## Screening crystals of space group P6/mmm by density

We search 15 crystals of space group P6/mmm for a density of 8.687 g/cm³, within 0.500 g/cm³, using BLYP calculations in the unnamed plane-wave code, one candidate after another.

Below, the known mean atomic mass of each candidate is listed:

| candidate | mean atomic mass (u) |
|---|---|
| Pb | 207.2 |
| Cu | 63.5 |
| Sn | 118.7 |
| Mn | 54.9 |
| MgB2 | 15.3 |
| Fe | 55.8 |
| HfB2 | 66.7 |
| Hf | 178.5 |
| Ta | 180.9 |
| Ca | 40.1 |
| Ni | 58.7 |
| Cr | 52.0 |
| K | 39.1 |
| Sr | 87.6 |
| As | 74.9 |

Earlier results for crystals of space group P6/mmm show that those with a higher mean atomic mass mostly have a higher density, and this guides the choice.

We start with Mn. Its density comes out as 8.150 g/cm³. Too low. A higher mean atomic mass is needed, so Ni (58.7 u) is next, giving 8.377 g/cm³. Here the search ends, since this is the crystal we wanted.